Calculations with GFN1-xTB in tblite are used to find the pressure at which Si5Ge3Sn2 (R3m) has a density of 4.10 g/cm³, within 0.01 g/cm³. The available settings are limited to 0, 0.5, 1 and 2 GPa.

A first run is made at 0 GPa and gives 4.07 g/cm³.

The value obtained so far is too low. Since pressure raises the density, 0.5 GPa was run next, and 4.10 g/cm³ was obtained.

This lies within the tolerance of the target, and the search is stopped here.